This section looks for a minimum direct gap of 1.62 eV among 14 crystals of three elements, with a tolerance of 0.10 eV. Calculations use PBE in GPAW and are done one by one. All structures had first been relaxed using PBEsol.

The candidates and their known mean atomic mass are listed here.

| candidate | mean atomic mass (u) |
|---|---|
| Zr4HfO10 (I4/m) | 46.9 |
| ZnP2O6 (Cc) | 24.8 |
| Bi3AsS3 (R3m) | 114.0 |
| Li2ZrO3 (C2/c) | 25.5 |
| ZrSi4C5 (I-4) | 26.4 |
| K3ZnCl5 (I4/mcm) | 40.0 |
| Sn2OF5 (C2/m) | 43.6 |
| AlGa2P3 (I-4m2) | 43.2 |
| LuPO4 (I4_1/amd) | 45.0 |
| Ga4InN5 (I-4) | 46.4 |
| Pb2TeS (R-3m) | 143.5 |
| BaSiO3 (Amm2) | 42.7 |
| AlGaO3 (R32) | 28.9 |
| InBiO3 (R-3) | 74.4 |

For crystals of three elements, a higher mean atomic mass mostly goes with a smaller minimum direct gap. The choice of candidate follows this. The search begins with Zr4HfO10. The calculated minimum direct gap is 3.56 eV. To bring the value down, a crystal with a higher mean atomic mass is chosen. This is Bi3AsS3 (114.0 u), which gives 1.47 eV. To bring the value up, a crystal with a lower mean atomic mass is chosen. This is InBiO3 (74.4 u), which gives 1.65 eV. That is within the tolerance, so this crystal is the one sought. The search took three runs.